The search runs over 15 films that contain sulfur. The target electron affinity is 2.893 eV, within 0.070 eV. One candidate at a time gets a PBE+D3(BJ) calculation in CP2K 2026.2. The geometries were fixed in advance. They had been relaxed with PBEsol.

The table below lists the band gap for each candidate. These values come from earlier calculations.

```
candidate         crystal structure    film  band gap (eV)
CuAsS(010)                     Pnma   5.6 Å            0.9
ZnS(11-20)                 wurtzite  11.3 Å            2.6
ZnSiCS(11-20)                   R3m   9.9 Å            1.0
LiGaS2(100)                  Pna2_1  13.1 Å            2.4
Zn2SeS(11-20)                   R3m   7.8 Å            2.2
Hg2SeS(11-20)                  P3m1   8.5 Å            0.9
MgS(110)                  rock salt   7.3 Å            1.7
AgGaS2(110)                   I-42d  10.0 Å            1.7
AlGaS3(010)                      Cm   5.4 Å            1.7
Cd2HgSeS2(11-20)               P3m1   4.2 Å            1.8
AgBi2S3Br(010)               P2_1/m   4.0 Å            1.5
Zn3HgS4(11-20)                 P3m1   7.7 Å            1.9
Zn3TeSeS(11-20)                P3m1   4.0 Å            2.8
Mg3Se2S(100)                  I-4m2   4.1 Å            3.3
GaCu2BS4(100)                   I-4   5.1 Å            0.9
```

Among films that contain sulfur, earlier results link the two properties. A larger band gap mostly comes with a smaller electron affinity. That guides the next choice.

The first candidate is LiGaS2(100). Its electron affinity comes out at 3.660 eV.

Too high. We move to Mg3Se2S(100), whose band gap is larger at 3.3 eV. That gives 2.905 eV.

This meets 2.893 eV within the tolerance. So the search has found its crystal.